The mean nearest-neighbour distance is to be calculated with PBE in VASP, one crystal at a time, until one of 11 crystals that contain magnesium is found with a value of 2.66 Å, within 0.02 Å.

Known values of the mean atomic mass for the candidates are as follows.

```
candidate,mean atomic mass (u)
MgZnTe2O8 (P2),39.4
BaMgCl2F2 (Cm),45.1
MgGeAs2 (P3m1),61.7
Mg4Zn3HgTe6Se2 (Cm),88.6
MgSn2PbO6 (R3),56.5
MgCdW2O6 (R3),60.0
SrMgTaAlO6 (F-43m),41.6
Mg2Zn3Se2S3 (R3m),49.9
Mg2ZnPt3 (R-3m),116.5
Mg2Zn3S5 (R3m),40.5
MgZnCl4 (Cmmm),38.6
```

A guide for the search comes from earlier results for crystals that contain magnesium. Within this group, a higher mean atomic mass mostly goes with a larger mean nearest-neighbour distance.

BaMgCl2F2 is calculated first, and its mean nearest-neighbour distance is 2.28 Å.

The value is too low. We move to a higher mean atomic mass and take Mg4Zn3HgTe6Se2 (88.6 u), which gives 2.64 Å.

That is within the tolerance, so this is the crystal the search was meant to find.